The goal is a density of 7.27 g/cm³, within 0.20 g/cm³, and the candidates are 11 crystals of space group P1 that contain oxygen. Calculations with PBE in VASP 6.6.1 are done for one candidate at a time.

Below is a table of the candidates and their known mean atomic mass.

\begin{tabular}{lr}
\hline
candidate & mean atomic mass (u) \\
\hline
Mg2O & 21.54 \\
Zn3In4O & 83.93 \\
Be4Cd4Te5O3 & 73.23 \\
Al3BiO3 & 48.27 \\
CaAl4O & 27.33 \\
Al6O & 25.41 \\
Si9N8O6 & 20.04 \\
Ca2Al2O3 & 26.02 \\
BO2 & 14.27 \\
Rb3NaO2 & 51.90 \\
GdO & 86.62 \\
\hline
\end{tabular}

The selection is guided by a trend seen in earlier results for crystals of space group P1 that contain oxygen: a higher mean atomic mass mostly comes with a higher density.

The search begins with Zn3In4O. Its density is 6.93 g/cm³. That is too low. A candidate with a higher mean atomic mass is needed, so GdO (86.62 u) comes next and gives 7.31 g/cm³. This meets the target: GdO gives 7.31 g/cm³. In total, two runs were needed.